The task in this entry is to find the pressure at which the maximum zone-centre phonon frequency without LO shift of B6P (R-3m) comes to 1145.0 cm⁻¹, with a tolerance of 4.0 cm⁻¹. I use PBEsol in GPAW. Calculations can be done at 0, 5, 10 and 15 GPa and at no other settings.

Beginning with 0 GPa, I get 1059.2 cm⁻¹. I began at an extreme setting, and the value came out too low. That leaves the settings on a single side, and of these I take 10 GPa next. The result is 1118.3 cm⁻¹. From the last two runs, a straight line points to about 14.5 GPa. At 15 GPa, the nearest available setting, the result is 1146.7 cm⁻¹. The result falls inside the tolerance, and I stop the search at this point.